The aim here is to find the pressure at which FeSe (Cmme) has a lattice parameter c of 5.2622 Å, to within 0.0200 Å. The runs were done with rev-vdW-DF2 in VASP 6.6.1. Calculations are available only at the following settings: 0, 1, 2 and 4 GPa.

Starting from 0 GPa, the first result is 5.5692 Å. The value so far is too high. Since pressure usually shortens the lattice parameters, the next setting to try is 2 GPa, which gives 5.3842 Å. From the last two runs, a linear estimate places the target at about 3.3 GPa. At 4 GPa, the closest available setting, the result is 5.2658 Å. The search is finished: the result lies within the tolerance, reached in three runs.